**Search over pressure for a target lattice parameter a of SrZrAl2O6 (R32)**

Task: find the pressure at which SrZrAl2O6 (R32) has a lattice parameter a of 5.2074 Å (tolerance 0.0050 Å). Calculations are run with PBEsol in GPAW. No settings other than 0, 4, 8, 12 and 16 GPa can be run.

Starting at 0 GPa, a value of 5.2692 Å is found.
The value so far is too high. Since pressure usually shortens the lattice parameters, the next setting was taken on the side this indicates: 8 GPa, which gave 5.2101 Å.
This is within the tolerance, and the search ends.